This section looks for the share of Co replaced by Sb that gives CoSi (P2_13) a distance to the site's neighbours of 2.874 Å, allowing a tolerance of 0.020 Å. The calculations were carried out with MACE-MPA-0 in MACE. Because the available runs cover just 0, 6.25, 12.5 and 25 %, the question can only be answered to the resolution of these settings.

At 0 %, the first calculation gives 2.526 Å.

The first run used the setting at one end of the available range, and the value it gave was too low. This meant that only the settings on one side of it were left to try, so the next run used 6.25 %, which gave 2.696 Å.

A linear estimate based on the last two runs gives about 12.8 %. The nearest available setting is 12.5 %, and there the result is 2.699 Å.

The change was in the right direction but too small, so a run was made further along at 25 %, giving 2.873 Å.

As this falls within the tolerance, no further runs were needed.